We search 12 crystals that contain lead for one with a shear modulus of 19.34 GPa, within 2.00 GPa, computing candidates one by one with SevenNet-l3i5 in SevenNet 0.13.0.

Below, each candidate is listed with its mean nearest-neighbour distance from earlier calculations.

| candidate | structure | mean nearest-neighbour distance (Å) |
|---|---|---|
| NbSnPb2O6 | P4/mmm | 2.22 |
| CaHf2PbO6 | P4/mmm | 2.23 |
| CaPb3 | Cu3Au type | 3.52 |
| SiSnPb2O8 | P2 | 1.93 |
| Li2PbTeO6 | R3 | 1.99 |
| LiPbBr3 | cubic perovskite | 3.21 |
| YTaPb2S6 | C2/m | 2.57 |
| HfTiPb2O6 | Fm-3m | 2.17 |
| Al2SnPbO6 | P-3m1 | 1.96 |
| Mg4SnPbO8 | F-43m | 2.06 |
| MgPbTeSe | R3m | 2.95 |
| Ca3La3Pb2 | R-3m | 3.59 |

Earlier results for crystals that contain lead show that those with a larger mean nearest-neighbour distance mostly have a lower shear modulus. This guides the choice of candidates. First up is CaPb3: 7.19 GPa. Since the result falls short, the next pick has a smaller mean nearest-neighbour distance: LiPbBr3 at 3.21 Å, yielding 6.40 GPa. Contrary to the rule of thumb, LiPbBr3 moved further from the target. Mean nearest-neighbour distance alone does not decide the outcome, and we carry on. Since the result falls short, the next pick has a smaller mean nearest-neighbour distance: YTaPb2S6 at 2.57 Å, yielding 19.51 GPa. Here the search ends, since this is the crystal that was looked for.